### Effect of biaxial strain in the (001) plane on the maximum atomic spin moment of MnN (I-4m2)

Target: a maximum atomic spin moment of 1.60 μB for MnN (I-4m2), within 0.01 μB. Setting varied: biaxial strain in the (001) plane. Method: PBE in VASP. Values are available at -1.5, -0.75, 0, +0.75 and +1.5 %. Other settings have no entries.

We start at +1.5 %. This gives 1.67 μB. The first run used a setting at one end of the range. Its result was too high. Only settings on one side are left. The next run uses 0 % and gives 1.57 μB. The last two runs give a linear estimate of about +0.45 %. The next run is at +0.75 %, the nearest available setting. It gives 1.62 μB. No available setting works. 0 % gives a result on one side of 1.60 μB and +0.75 % on the other. They are neighbours. Both miss the tolerance. The nearest result is 1.62 μB, from +0.75 %. Interpolating between the two gives about +0.45 %.

Each run described above appears in the table below, in order.

| strain (%) | max. spin moment of an atom (μB) |
|---|---|
| 1.5 | 1.67 |
| 0 | 1.57 |
| 0.75 | 1.62 |